Matching a wanted maximum zone-centre phonon frequency without LO shift within crystals that contain oxygen

Which of 13 crystals that contain oxygen has a maximum zone-centre phonon frequency without LO shift of 943 cm⁻¹, within 20 cm⁻¹? We answer this one candidate at a time. Each calculation uses SevenNet-0 in SevenNet.

Each candidate's mean nearest-neighbour distance was calculated before. The values are listed here.

| candidate | structure | mean nearest-neighbour distance (Å) |
|---|---|---|
| LaLuAl2O6 | I-42m | 2.003 |
| SrMg2CO | P3m1 | 2.336 |
| HgPbO3 | Cmcm | 2.236 |
| Ba3Nb2PbO9 | P6_3/mmc | 2.187 |
| Sr2HfRuO6 | C2/m | 2.129 |
| Ba3Ca3InBiO2 | P-4m2 | 2.782 |
| Ti2CO6 | C222 | 1.576 |
| HfTaO4 | P2_1/c | 2.060 |
| Na2CuSbO4 | P-6m2 | 2.074 |
| ZrHfGe2O8 | C2/m | 1.942 |
| BaHfO2 | R3m | 2.180 |
| W2MoO9 | Cmmm | 1.930 |
| Ca2VMnO6 | P4/mmm | 2.044 |

We limit the rule to crystals that contain oxygen. For these, earlier results show that a larger mean nearest-neighbour distance mostly means a lower maximum zone-centre phonon frequency without LO shift. The next candidate is chosen accordingly.

First candidate: SrMg2CO, with a maximum zone-centre phonon frequency without LO shift of 530 cm⁻¹.

This is too low. So a crystal with a smaller mean nearest-neighbour distance comes next. That is W2MoO9, with a mean nearest-neighbour distance of 1.930 Å. It gives 935 cm⁻¹.

This crystal fits. The search is complete after two runs.